The task is to find the strain along [001] under uniaxial stress at which Si3Ge2SnN8 (Pm) has a uniaxial stress of 4.3 GPa, within 0.4 GPa. The calculations use PET-OMat-S in UPET 0.3.1. The available settings are limited to -2, -1, +1 and +2 %.

The search starts at -2 %. The result is -4.3 GPa.

So far the value is too low. It is known that more stretching needs more tensile stress. This points to +1 % as the next setting. The result is 2.2 GPa.

Joined by a straight line, the last two runs reach the target at about +2.0 %. So the next run is at +2 %, the nearest setting available. It gives 4.4 GPa.

This matches the target of 4.3 GPa within the tolerance. The search stops here.